### Choosing the strain along [110] under uniaxial stress that gives ZnTe (zinc blende) a wanted mean nearest-neighbour distance

We look for the strain along [110] under uniaxial stress at which ZnTe (zinc blende) has a mean nearest-neighbour distance of 2.656 Å. A deviation of up to 0.001 Å is accepted. The calculations use PBE in VASP 6.6.1. Calculations are available only at -4.5, -3, -1.5 and 0 %.

The search starts at 0 %. The result is 2.676 Å.

At this point the value is too high. The relevant fact is that stretching a crystal usually moves its atoms apart. This points to -1.5 % as the next setting. The run gives 2.665 Å.

By a linear estimate, the target lies at about -2.7 %. We take the nearest available setting, -3 %. The result is 2.656 Å.

This value is close enough to 2.656 Å. The search ends after three runs.